### Tuning the lattice parameter b of AlGa2Sb3 (Cm) by share of Sb replaced by As

Question: at which share of Sb replaced by As does the lattice parameter b of AlGa2Sb3 (Cm) reach 4.126 Å, within 0.020 Å? The answer is obtained from PBEsol calculations in VASP 6.6.1. Calculations are available only at 0, 33.3, 66.7, 83.3 and 100 %.

The search begins at 100 % with a result of 4.014 Å. Run 1 was placed at a boundary setting and returned a value below the target. All remaining candidates lie on one side of it. The next run, at 83.3 %, returned 4.070 Å.

A straight line through the last two results puts the target near 67 %. At 66.7 %, the nearest setting available, the value is 4.123 Å. The deviation from the target 4.126 Å is within the tolerance, so the search stops here.